**Lattice parameter c of GeSn (I-4m2) as a function of pressure**

We look for the pressure at which GeSn (I-4m2) has a lattice parameter c of 2.979 Å, within 0.004 Å. The runs use PBEsol in GPAW. Only the following settings are available for calculation: 0, 2, 4 and 6 GPa.

Starting at 6 GPa gives 2.955 Å. The current result is too low. It is known that pressure usually shortens the lattice parameters. The search therefore moves to 2 GPa, which yields 3.006 Å. Fitting a straight line to the last two runs gives roughly 4.1 GPa. The closest setting is 4 GPa, where the value is 2.979 Å. The tolerance is met, so no further run is needed.